Which pressure gives CdCu2SnO4 (I4mm) a density of 7.556 g/cm³? A deviation of up to 0.040 g/cm³ is accepted. The density is calculated with optB88-vdW in SIESTA 5.4.2. Only 0, 5, 10 and 15 GPa are open to calculation.

Start at 0 GPa. This gives 6.933 g/cm³. Current value: too low. Because pressure raises the density, we move to 10 GPa. Result: 7.544 g/cm³. The target is 7.556 g/cm³, and this result lies within the tolerance. We stop here.